At what biaxial strain in the (001) plane does the density of Tl2SnCl6 (Fm-3m) reach 5.09 g/cm³ within 0.01 g/cm³? Runs with PBEsol in VASP settle this. Calculations are available only at -1.5, -0.75, 0, +0.75 and +1.5 %, so the answer must be chosen from these settings.

In the first run, at 0 %, the value obtained is 5.12 g/cm³. The value so far is too high. Since stretching a crystal usually lowers its density, the next run uses +1.5 %, which gives 5.05 g/cm³.

A straight line through the last two runs reaches the target near +0.64 %. The nearest available setting, +0.75 %, gives 5.08 g/cm³. This agrees with the target of 5.09 g/cm³ within the tolerance, so the search ends after three runs.

All runs discussed so far are collected in the following table in chronological order.

| strain (%) | density (g/cm³) |
|---|---|
| 0 | 5.12 |
| 1.5 | 5.05 |
| 0.75 | 5.08 |